Using r2SCAN in VASP, we look for the biaxial strain in the (001) plane at which the Fermi velocity of CoSi2 (fluorite) comes to 7.652 ×10⁵ m/s, with a tolerance of 0.010 ×10⁵ m/s. For this question, the available settings are -3, -2, -1 and 0 %, and we cannot compute any values in between.

We begin with a run at -1 %, which gives 7.835 ×10⁵ m/s. Because the result is too high and one run gives no direction, we add a run at -2 %, which yields 7.790 ×10⁵ m/s. We are moving the right way but have not yet reached the target, so we continue to -3 % and obtain 7.657 ×10⁵ m/s. The result falls within the tolerance, so no further run is needed.